Runs with G0W0@PBE in ABINIT determine the biaxial strain in the (110) plane at which GaAlN2 (P-4m2) has a band gap of 3.72 eV, within 0.04 eV. The calculations use crystal structures relaxed beforehand with another method, PBEsol. Only the settings -1.5, 0, +1.5 and +3 % are available for this search.

At 0 %, the first calculation gives 4.06 eV. The result lies above the target. A second run at +1.5 % shows the direction and gives 3.85 eV.

A straight line through the last two runs reaches the target at about +2.4 %. The nearest available setting is +3 %, and it gives 3.64 eV. The settings +1.5 % and +3 % are neighbours, and the target of 3.72 eV lies between their results, but neither result falls within the tolerance. The closest is +3 %, with 3.64 eV. A straight line between the two results reaches the target at about +2.4 %.